Here I looked for the pressure that gives Cu2AgSn (R-3m) a lattice parameter a of 4.404 Å, allowing a deviation of 0.003 Å. All runs used PET-MAD-S 1.6 in UPET. Keep in mind that we can only run the calculations at 0, 1.5, 3 and 4.5 GPa, so the answer has to be one of those settings.

I started at 0 GPa, which gives 4.466 Å. The current result is too high, and pressure usually shortens the lattice parameters. Putting those two together, the next setting to try was 1.5 GPa. It gave 4.444 Å. If the value changed linearly, the target would be reached near 4.2 GPa. So the next run is at 4.5 GPa, the nearest setting available, giving 4.405 Å. Since this is within the tolerance, the search is finished, with three runs in total.